## A search over films with (11-20) faces for a target electron affinity

Here is the question. Which of these 13 films with (11-20) faces has an electron affinity of 3.95 eV, within 0.02 eV? We calculate the electron affinity one candidate at a time, with LDA in CP2K.

First, the known values. Earlier calculations give each candidate's band gap, as listed here.

```
candidate            crystal structure                    film  band gap (eV)
InAgSe2(11-20)                    P3m1                   4.3 Å           1.67
CdGeTe2(11-20)                       –  8 Å, Cd at the surface           0.59
Zn5Cd3Sn2O10(11-20)                  –  8 Å, Sn at the surface           1.34
NaBiS2(11-20)                     R-3m                   6.1 Å           0.32
In2AsP(11-20)                     P3m1                   8.4 Å           1.26
Si3Ge2C(11-20)                    P3m1                   3.6 Å           0.60
AlInAs2(11-20)                    P3m1                   6.2 Å           0.86
HgGeSb2(11-20)                     R3m                   4.5 Å           0.48
LaCuO2(11-20)                     R-3m                   7.7 Å           2.07
AlTlSeS(11-20)                     R3m                   3.7 Å           1.54
GaTlAsP(11-20)                     R3m                   8.3 Å           0.83
Al3InBAs5(11-20)                   R3m                   3.9 Å           1.44
SnPbTeSe(11-20)                    R3m                   8.8 Å           0.70
```

Among films with (11-20) faces, earlier results link the two properties. A larger band gap mostly comes with a smaller electron affinity. That guides the next choice.

Take CdGeTe2(11-20) first. It gives 4.55 eV.

The value is above the target. Next comes a crystal with a larger band gap: AlInAs2(11-20), at 0.86 eV. Its result is 4.52 eV.

The result is too high, so the next band gap should be larger. In2AsP(11-20) has 1.26 eV. It gives 4.10 eV.

The last two results define a straight line. That line reaches the target near a band gap of 1.40 eV. So we take Al3InBAs5(11-20), at 1.44 eV, and get 3.94 eV.

That is close enough to the target. This crystal is the one, and it took four runs to find.